The task is to find, among 15 crystals of three elements, one whose density is 6.0 g/cm³, within 0.3 g/cm³. Candidates are calculated one after another with PET-OMat-S in UPET 0.3.1. For each candidate, the mean atomic mass is known in advance:

```
candidate          mean atomic mass (u)
Cu4GeTe5 (R-3m)                    96.5
TiW3Si8 (Immm)                     68.7
Mg2CdSn (F-43m)                    69.9
Ni2PdSb4 (C2/m)                   101.5
PdPtSi2 (P4/mmm)                   89.4
Pb4TeS3 (Pm-3m)                   131.6
RhIrW2 (Pmma)                     165.7
Na2CuO2 (Immm)                     28.3
ZrHf3Se8 (P2/m)                   104.9
Ti2SiGe (C2/m)                     49.1
MoP2O8 (Pnnm)                      26.0
Si8Sn3C (C222)                     49.4
LaIr2As2 (P4/nmm)                 134.6
ZnCd5Se6 (C2)                      91.8
Co3NiCu (Imm2)                     59.8
```

For crystals of three elements, earlier results show that the density is mostly higher where the mean atomic mass is higher. We let this guide the search.

The calculation for ZrHf3Se8, our first candidate, gives a density of 6.8 g/cm³.

The value is above the target. A lower mean atomic mass is therefore sought, and ZnCd5Se6 (91.8 u) is calculated next, giving 6.0 g/cm³.

This crystal meets the target, and the search ends after two runs.